Finding a crystal with a required density among crystals of space group Fm-3m

We wish to identify which of 13 crystals of space group Fm-3m comes within 0.6 g/cm³ of a density of 17.8 g/cm³. Each candidate is calculated separately in VASP 6.6.1 with LDA.

The table below gives the mean atomic mass of each candidate, which is known in advance.

```
candidate  mean atomic mass (u)
Ti3Ta                     81.14
K2LiAlF6                  22.61
BaSr3                    100.05
SiH8N2F6                  10.48
Au3Pd                    174.33
ScCu3                     58.90
GaSb3                    108.75
Rb3Na                     69.85
MgCd3                     90.38
ScAu3                    158.97
CaPbF6                    45.16
ScAg3                     92.14
AgPt3                    173.28
```

Within crystals of space group Fm-3m, earlier results show that the density is mostly higher when the mean atomic mass is higher. This observation guides the choice that follows.

For the first run we choose MgCd3, and obtain 7.6 g/cm³.

The result falls short of the target. Following the rule of thumb, we move to a higher mean atomic mass and calculate Au3Pd, whose mean atomic mass is 174.33 u. The result is 18.1 g/cm³.

With this result we have found the crystal we were looking for, and no further candidates need to be examined.